Which of 13 sheets that contain molybdenum has a minimum direct gap of 0.9 eV, within 0.1 eV? We calculated the minimum direct gap with PBE+D3(BJ) in the unnamed plane-wave code, one candidate at a time. Earlier calculations provide the mean nearest-neighbour distance for all candidates. The table lists them.

| candidate | form | mean nearest-neighbour distance (Å) |
|---|---|---|
| WMoSe3S | 4 layers | 2.4684 |
| Mo3TeSeS4 | 3 layers | 2.4448 |
| WMoS4 | 4 layers | 2.4026 |
| WMoSe4 | 3 layers | 2.5303 |
| W2MoSeS5 | single layer | 2.4184 |
| Mo3Se5S | 2 layers | 2.4836 |
| W4MoS10 | 2 layers | 2.4062 |
| WMoTe4 | 4 layers | 2.7397 |
| MoSeS | 3 layers | 2.4402 |
| NbReMoS6 | single layer | 2.4015 |
| MoTeSe | 4 layers | 2.5970 |
| W2MoS6 | 3 layers | 2.4039 |
| WMo2S6 | single layer | 2.4047 |

Among sheets that contain molybdenum, a larger mean nearest-neighbour distance mostly goes with a smaller minimum direct gap, according to earlier results. This trend guided the search. MoTeSe was calculated first. It gives 1.3 eV. The value is too high. The next candidate, WMoTe4, has a larger mean nearest-neighbour distance of 2.7397 Å and gives 0.9 eV. This is the crystal that was sought.